Goal: a formation energy of -0.59 eV/atom, within 0.10 eV/atom, among 12 crystals of four elements. Method SCAN, program VASP 6.6.1, one crystal per run.

Mean nearest-neighbour distance for each candidate, from earlier calculations:

```
candidate  structure  mean nearest-neighbour distance (Å)
SrZrAl2O6     P4/mmm                                1.977
ZrHf2TiO8        I-4                                1.964
GaAgHg2S4     Pmn2_1                                2.383
SrTiAl2O6      I-42m                                1.955
Y2Sc5AlN8       C222                                2.232
Si2SnPbO8       Cmmm                                1.841
MgTi4InC2      P-6m2                                2.351
HfTiPb2O6      Fm-3m                                2.142
NiAuSnSb        P3m1                                2.627
CsLaTa2O6      Fm-3m                                2.205
KScZr2O6        Pmm2                                2.095
Ba2TiSnO6      Fm-3m                                2.171
```

Among crystals of four elements, those with a larger mean nearest-neighbour distance have mostly had a higher formation energy in earlier results, so the search uses mean nearest-neighbour distance as a guide.

Start with NiAuSnSb: -0.25 eV/atom. Above target, so smaller mean nearest-neighbour distance next: GaAgHg2S4, mean nearest-neighbour distance 2.383 Å, gives -0.38 eV/atom. Linear estimate puts the mean nearest-neighbour distance at about 1.989 Å, so SrZrAl2O6 (1.977 Å) is next. It gives -3.33 eV/atom. Estimate by straight line: mean nearest-neighbour distance ≈ 2.354 Å. Next MgTi4InC2 (2.351 Å): -0.70 eV/atom. Result of the search: none. The target was -0.59 eV/atom, and the results together with the guiding rule narrowed the mean nearest-neighbour distance of the wanted crystal to the range 2.351 Å to 2.383 Å. The untried candidates all lie outside it. Of the four runs made, the one for MgTi4InC2 came nearest, with -0.70 eV/atom.